Among 11 crystals of four elements, we look for one with an elastic constant C13 of 117.32 GPa, to within 8.00 GPa. Calculations use PET-OMAD-S in UPET 0.3.1, one candidate per run. From earlier calculations, the volume per atom of each candidate is already known:

| candidate | volume per atom (Å³) |
|---|---|
| BaSrAlGa3 (P3m1) | 26.898 |
| SnPb2SeS2 (P-3m1) | 25.855 |
| KLiHgTe2 (I-4m2) | 29.858 |
| HfAlTlP2 (P-4m2) | 24.321 |
| Ta4VWC6 (P3m1) | 10.472 |
| TaV5CN5 (P3m1) | 8.885 |
| Mg2HgAsP (P3m1) | 20.433 |
| LiBe2CdGe (P4/nmm) | 15.284 |
| Li2Mg3As2Se (P4/mmm) | 18.489 |
| Mg4TeSeS2 (R3m) | 25.871 |
| ZrAlWC (P-6m2) | 14.659 |

We choose candidates with one rule in mind: in earlier results for crystals of four elements, those with a larger volume per atom mostly had a lower elastic constant C13.

We start with TaV5CN5. Its elastic constant C13 comes out as 214.16 GPa.

That result is too high, so a crystal with a larger volume per atom comes next: Li2Mg3As2Se, whose volume per atom is 18.489 Å³. It gives 27.67 GPa.

A linear estimate based on the last two results gives a volume per atom of about 13.872 Å³. The closest remaining candidate, ZrAlWC with 14.659 Å³, gives 112.03 GPa.

This crystal meets the target, and the search ends after three runs.